The minimum optical phonon frequency of ThBi (R-3m) as a function of strain along [0001] under uniaxial stress

We searched for the strain along [0001] under uniaxial stress that brought the minimum optical phonon frequency of ThBi (R-3m) to 55.30 cm⁻¹, to within 0.50 cm⁻¹, using PBEsol calculations in the unnamed code. Only a fixed set of settings was available for the simulations: -2, -1, 0, +1 and +2 %.

The search began at 0 %, which gave 50.23 cm⁻¹. The first value was too low. Without knowing which way to move, we ran a second calculation at +1 %, which gave 47.64 cm⁻¹.

The last two runs, joined by a straight line, pointed to roughly −2.0 %. At −2 %, the closest setting on offer, the result was 55.11 cm⁻¹. With that, the target of 55.30 cm⁻¹ was met, and the search stopped.